Which biaxial strain in the (10-10) plane gives YSc4N5 (R-3m) a volume per atom of 11.6 Å³, within 0.1 Å³? Runs with PET-MAD-S 1.6 in UPET are used to find it. Runs are available only at -1.6, -0.8, 0, +0.8 and +1.6 %.

Run one is at +0.8 % and gives 12.1 Å³. The last result was too high. The next setting was chosen on the side indicated by a known effect. That effect is that stretching a crystal usually gives it more volume. With −0.8 %, the value is 11.8 Å³. A straight line through the last two results meets the target near −1.87 %. The run at −1.6 % gives 11.6 Å³. This value lies close enough to the target of 11.6 Å³. The search is complete.